At what pressure does the band gap of NaZn2TlF6 (Pmm2) come to 3.769 eV, within 0.010 eV? This is answered by calculations with PBE, carried out in SIESTA. Within this data set, results can only be looked up at 0, 2.5, 5 and 7.5 GPa.

The first run, at 5 GPa, gives 3.947 eV.

This is too high. With one run it is not yet clear which way to go, so a second run is made at 2.5 GPa. It gives 3.865 eV.

Drawing a straight line through the last two results puts the target near −0.4 GPa. The closest setting that can be used is 0 GPa, and it gives 3.770 eV.

This meets the target of 3.769 eV within the tolerance. The search took three runs in total.